We have 13 crystals of space group R3m and want one whose basal-plane Drude plasma energy is 4.941 eV, give or take 0.100 eV. The basal-plane Drude plasma energy is calculated with VASP 6.6.1 at the PBEsol level, one crystal at a time.

The table below lists the Fermi velocity of each candidate, taken from earlier calculations.

| candidate | mean Fermi velocity (×10⁵ m/s) |
|---|---|
| HfTaN2 | 5.2 |
| AlCu2Ag | 8.4 |
| TiMoN | 3.7 |
| ZrNbCN | 6.8 |
| TiMoC | 2.6 |
| TiNbPC | 3.4 |
| TiCrC | 2.4 |
| NbVC2 | 3.2 |
| TiWC | 2.7 |
| RuWN | 3.5 |
| TiNbN2 | 4.1 |
| TiNbC | 3.3 |
| ZrHfCN | 8.5 |

In earlier results for crystals of space group R3m, the Fermi velocity and the basal-plane Drude plasma energy mostly rise together, with a higher Fermi velocity going with a higher basal-plane Drude plasma energy. This tells us which candidate to pick. We begin with TiCrC, which gives a basal-plane Drude plasma energy of 3.492 eV. That is too low, so we pick a crystal with a higher Fermi velocity: HfTaN2, whose Fermi velocity is 5.2 ×10⁵ m/s. It gives 4.931 eV. The result is near enough to 4.941 eV, and this crystal is the one we wanted.